Calculations with PBEsol, carried out in VASP for one candidate after another, are used to find which of 13 crystals that contain lanthanum has a formation energy of -0.570 eV/atom within 0.100 eV/atom. Each candidate has a volume per atom known from earlier calculations. These values appear in the following table.

```
candidate  structure  volume per atom (Å³)
La6MgAl       P4/mmm                30.352
LaAgF4         P-6m2                12.881
LaNiO3          R-3c                10.949
LaTi2S4I      P4/mmm                25.552
LiLaTa2O6     P4/mmm                12.708
LaTiNO2         Pmma                12.067
LaIn2           Imma                27.282
LaCdCuPd       F-43m                20.125
LaYH2O4           Pm                11.880
LaAl2InO6        R32                10.447
LaScIn2O6      P-6m2                14.599
LaNbPb2O6       Amm2                17.555
CaLaMn2O6      Fm-3m                10.911
```

Within crystals that contain lanthanum, earlier results show the formation energy mostly rising as the volume per atom does, so that a larger volume per atom points to a higher formation energy. This guides the selection.

Calculated first, LaTiNO2 has a formation energy of -2.814 eV/atom. Below the target as it is, this result calls for a crystal with a larger volume per atom. The choice falls on LaIn2, with 27.282 Å³, which gives -0.559 eV/atom. The crystal sought is therefore this one, found within the tolerance of the target after two runs.